At which strain along [110] under uniaxial stress does BN (zinc blende) have a minimum direct gap of 8.63 eV, within 0.03 eV? To find out, we run PBEsol calculations in Quantum ESPRESSO at several settings. Here the available settings are -3, -2, -1 and 0 %, and results exist for no others.

A first calculation at 0 % yields 8.80 eV.

We started at one end of the available settings, and the value there is too high. Only the settings on the opposite side can help, so the next run uses -2 % and yields 8.46 eV.

A straight line through the last two runs reaches the target at about -1.0 %. The nearest available setting is -1 %, which gives 8.63 eV.

The result agrees with 8.63 eV to within the tolerance, and no further runs are needed.